Finding the share of Pb replaced by Sn that gives CdPb3Te3Se (Pmmm) the wanted lattice parameter c

We look for the share of Pb replaced by Sn at which CdPb3Te3Se (Pmmm) has a lattice parameter c of 8.7756 Å, within 0.0090 Å, and run PBEsol calculations in GPAW to find it. We pick the answer from 0, 16.7, 66.7, 83.3 and 100 %, because those are the only settings we can run.

We start at 66.7 % and get 8.6618 Å. Since the value is too low and one point gives no direction, we add a run at 83.3 %, which yields 8.6233 Å. The linear estimate from the last two runs points to about 18 %, so we run the nearest setting, 16.7 %, and get 8.7385 Å. The direction is right but the step falls short. A run at 0 % gives 8.7746 Å. The result falls within the tolerance, and we stop after four runs.